Determination of the number of layers at which HfSeS (P3m1) attains a specified minimum direct gap

The task is to find the number of layers at which HfSeS (P3m1) has a minimum direct gap of 1.71 eV, to within 0.01 eV. The answer is sought through MS2 calculations in GPAW 26.7.0. All structures used here had first been relaxed with PBE+D3(BJ). Only the settings 1, 2, 3 and 5 layers may be used for the runs.

The initial run is made at 2 layers and gives 1.74 eV. Since the result is too high and its trend with the setting is not yet known, a further run follows at 5 layers, with 1.68 eV. With the target between the values for 2 layers and 5 layers, the next calculation is made at 3 layers, yielding 1.71 eV. That result lies within the tolerance, and the search is complete.